Finding a chosen minimum direct gap among crystals that contain germanium

Which of 11 crystals that contain germanium has a minimum direct gap of 2.358 eV, within 0.100 eV? The minimum direct gap is calculated for one candidate at a time. The calculations use PBE+rVV10L in VASP 6.6.1. The structures came from an earlier relaxation. That relaxation used PBEsol. The mean atomic mass is already available for all candidates. The table gives it.

| candidate | structure | mean atomic mass (u) |
|---|---|---|
| Cd2SiGeO6 | R-3 | 42.2 |
| Si3Ge3N8 | Pm | 29.6 |
| Cd2WGeO6 | R3 | 57.7 |
| MgGeO3 | R-3 | 29.0 |
| In2SiGeO7 | Cm | 40.2 |
| Ti3GeO8 | P-4m2 | 28.7 |
| ZrGeO4 | Pmma | 38.0 |
| GeO2 | P3_221 | 34.9 |
| Cd2GeSnO6 | R3 | 51.2 |
| GeO2 | Pbcn | 34.9 |
| Si3Ge | Cm | 39.2 |

The choice is guided by earlier results. In crystals that contain germanium, the mean atomic mass and the minimum direct gap mostly move in opposite directions. A higher mean atomic mass points to a smaller minimum direct gap.

The first candidate is Cd2GeSnO6. Its minimum direct gap comes out at 0.928 eV. Too low. The next candidate needs a lower mean atomic mass. That is Si3Ge, at 39.2 u. Its result is 0.640 eV. Against the rule of thumb, Si3Ge moved the result away from the target. The mean atomic mass is not the only factor. The search continues. To raise the result, Ti3GeO8 is tried, with a lower mean atomic mass of 28.7 u. It gives 2.368 eV. That is close enough to 2.358 eV. So this crystal is the answer. It took three runs.